# Locating the share of Ba replaced by Sr at which BaSnO3 (cubic perovskite) reaches a set density

Question: at which share of Ba replaced by Sr does the density of BaSnO3 (cubic perovskite) reach 6.14 g/cm³, within 0.04 g/cm³? We answer it with calculations using PBE in Quantum ESPRESSO. The available settings are 0, 33.3, 66.7 and 100 %. There are no runs at any other setting.

The first calculation, at 0 %, yields 6.95 g/cm³. We started at one end of the settings and landed too high. So the search continues on the only side left, with 33.3 %, giving 6.69 g/cm³.

Right direction, too short a step. So we go on to 100 %, which gives 6.12 g/cm³. That is within the tolerance, so the search stops here. For exactly 6.14 g/cm³, interpolation between runs gives about 97.7 %.

Written out in one place, the runs above in the order they were made:

| share replaced (%) | density (g/cm³) |
|---|---|
| 0 | 6.95 |
| 33.3 | 6.69 |
| 100 | 6.12 |